To locate the pressure at which LaAlO3 (cubic perovskite) attains a band gap of 3.553 eV within 0.004 eV, we performed LDA calculations in Quantum ESPRESSO at several settings. Runs are available at 0, 3, 6, 9 and 12 GPa and at no other setting.

A first calculation at 0 GPa gives a value of 3.487 eV. The extreme setting used in the first run produced a value that was too low, which leaves only one side of the range open. The run with 3 GPa follows and gives 3.510 eV. A linear estimate based on the two latest runs puts the target near 8.6 GPa. Running at 9 GPa, the nearest available setting, we obtain 3.555 eV. This lies within the tolerance around the target of 3.553 eV, so the search ends here after three runs.

Below, the runs are listed one by one in the order in which they were made.

| pressure (GPa) | band gap (eV) |
|---|---|
| 0 | 3.487 |
| 3 | 3.510 |
| 9 | 3.555 |